**Tuning the mean nearest-neighbour distance of CdS (zinc blende) by biaxial strain in the (110) plane**

It is to be determined at which biaxial strain in the (110) plane the mean nearest-neighbour distance of CdS (zinc blende) reaches 2.535 Å, within 0.001 Å. This is answered by calculations with Stillinger-Weber in LAMMPS. Calculations can be performed only at -0.75, 0, +0.75 and +1.5 %.

A first calculation at 0 % yields 2.527 Å. So far the result is too low. It is known that stretching a crystal usually moves its atoms apart. The search is therefore moved to +1.5 %, and 2.536 Å is obtained. The search therefore ends, the target of 2.535 Å having been reached within the tolerance after two runs. An exact value of 2.535 Å is expected at roughly +1.333 %, as estimated by interpolation between runs.